The task is to locate the biaxial strain in the (0001) plane at which HfWTe2S2 (P-6m2) reaches a density of 8.005 g/cm³, with a tolerance of 0.010 g/cm³. Calculations were done with rev-vdW-DF2 in VASP 6.6.1. Runs are available only at -1, -0.5, 0, +0.5 and +1 %.

A first calculation at −0.5 % returns 8.111 g/cm³. Current result: too high. It is known that stretching a crystal usually lowers its density. That points to +0.5 %, which gives 8.003 g/cm³.

Since this is within tolerance, the search ends after two runs. For reference, interpolation gives about +0.481 % as the setting for exactly 8.005 g/cm³.